The target is a minimum direct gap of 2.230 eV, with a tolerance of 0.080 eV, among 11 films with (010) faces. Each candidate is calculated separately with optB88-vdW in CP2K.

Here is the mean nearest-neighbour distance of each candidate, taken from earlier calculations:

```
candidate         crystal structure                    film  mean nearest-neighbour distance (Å)
Li2O(010)                      Pnma                   4.6 Å                                1.840
Hf3Sn3S4O8(010)                   –   7 Å, S at the surface                                2.123
Al4SbAs2P(010)                   Cm                  10.2 Å                                2.444
Hf3Sn3Se4O8(010)                  –  7 Å, Se at the surface                                2.154
CsI3(010)                      Pnma                  10.2 Å                                3.207
PtI2(010)                    P2_1/c                  12.8 Å                                2.649
HfSnO4(010)                       –   7 Å, O at the surface                                2.009
Sc2GeTe2Se2(010)               Imm2                   8.7 Å                                2.688
ZrTiO4(010)                P2_12_12                  12.8 Å                                1.924
RbAuI3(010)                    C2/m                  11.8 Å                                2.897
LaCO(010)                      C2/m                   4.0 Å                                1.923
```

For films with (010) faces, earlier results link a larger mean nearest-neighbour distance to a smaller minimum direct gap in most cases. This is used to pick the next candidate. The search begins with Hf3Sn3Se4O8(010), which gives 0.885 eV. The last result lies below the target. Going to a smaller mean nearest-neighbour distance, the choice is Li2O(010) with 1.840 Å, giving 2.244 eV. That is within the tolerance, so this crystal is the one being looked for.